Determination of the pressure at which TiMoN2 (P6_3/mmc) attains a target change in volume per atom

The pressure at which the change in volume per atom of TiMoN2 (P6_3/mmc) reaches −4.73 %, within 0.20 %, was sought by calculations at the SevenNet-l3i5 level with SevenNet. The accessible settings are restricted to 4, 8, 12 and 16 GPa, and no runs are possible at any other value.

At 8 GPa, a value of −3.14 % was obtained in the first run. With the value above the target and only one run available, a second point was required. At 16 GPa, −5.89 % was obtained. A straight line through the last two runs reaches the target at about 12.6 GPa. The nearest available setting, 12 GPa, was used next and gave −4.61 %. The target of −4.73 % is thus met within the tolerance, and the search is ended after three runs.

The following table lists every run in the sequence in which it was carried out.

| pressure (GPa) | change in volume (%) |
|---|---|
| 8 | −3.14 |
| 16 | −5.89 |
| 12 | −4.61 |